At which share of Cl replaced by Br does the lattice parameter a of Cs2InAgCl6 (Fm-3m) reach 10.36 Å, within 0.03 Å? To answer this I ran calculations with PBEsol in the unnamed plane-wave code. Runs are possible only at the following settings: 0, 16.7, 83.3 and 100 %.

At 83.3 %, the first calculation gave 10.83 Å. Since the value was too high and the direction was not yet known, I made a second run at 0 %, obtaining 10.38 Å. With this result the target is met within the tolerance, after two runs.